### A target minimum direct gap among crystals of space group R3m

The goal is a minimum direct gap of 1.3 eV, with a tolerance of 0.1 eV, among 14 crystals of space group R3m. We work through them one by one with PBEsol calculations in VASP. Earlier calculations give us the mean nearest-neighbour distance for each candidate. They are collected here:

| candidate | mean nearest-neighbour distance (Å) |
|---|---|
| LiAgCl2 | 2.3976 |
| Cs3RbLi2In2Br12 | 2.9007 |
| TaCu3Se3S | 2.3551 |
| Y3AlInN5 | 2.3167 |
| MgZn3Se2S2 | 2.3759 |
| Pt4Te3SeS4 | 2.4578 |
| In2BrN | 2.5091 |
| Be2Cd5S7 | 2.3373 |
| Zn3Cd2Se4S | 2.4413 |
| Mg2Zn3Se2S3 | 2.3788 |
| Sc4GaN5 | 2.0490 |
| Mg2Cd2HgSe5 | 2.6053 |
| YZnGaO4 | 1.9829 |
| YGe3H3O6 | 1.4224 |

Earlier results for crystals of space group R3m show that those with a larger mean nearest-neighbour distance mostly have a smaller minimum direct gap. That gives us a way to choose the next candidate.

First we calculate Zn3Cd2Se4S. The result is 0.7 eV. Too low. We go to a smaller mean nearest-neighbour distance and take Sc4GaN5, whose mean nearest-neighbour distance is 2.0490 Å. That gives 2.5 eV. The linear estimate says a mean nearest-neighbour distance of about 2.3105 Å. The best match left is Y3AlInN5, with 2.3167 Å, and it comes out at 1.4 eV. That is within the tolerance, so this crystal is the one we were looking for, found after three runs.